We search 14 crystals with the half-Heusler structure for a maximum zone-centre phonon frequency without LO shift of 376.2 cm⁻¹. The tolerance is 9.0 cm⁻¹. Candidates are calculated one at a time with r2SCAN in the unnamed code. The following table lists the volume per atom of the candidates. All values come from earlier calculations.

```
candidate  volume per atom (Å³)
RbAgSe                     31.3
AlCuRh                     15.0
ZrPtSi                     19.0
YHF                        13.1
RbCuSe                     29.1
AlCuAg                     16.8
CsNaSe                     40.6
NiSnC                      14.1
ScPdSn                     21.5
NiPbC                      15.5
VFeP                       12.4
VRuSi                      15.3
TaIrGe                     17.9
CaMgGe                     25.7
```

Earlier results for crystals with the half-Heusler structure show a trend. Those with a larger volume per atom mostly have a lower maximum zone-centre phonon frequency without LO shift. We use this to guide the choice.

The search begins with ZrPtSi, which gives 263.5 cm⁻¹.

The last result is too low. So the next candidate has a smaller volume per atom: NiSnC, at 14.1 Å³. It gives 248.8 cm⁻¹.

The result for NiSnC moved away from the target, against the rule of thumb. So the volume per atom is not all that counts. The search continues. We are below the target. We pick a crystal with a smaller volume per atom. That is VFeP, with 12.4 Å³, and it gives 372.0 cm⁻¹.

This is the crystal we wanted. No further candidates are needed.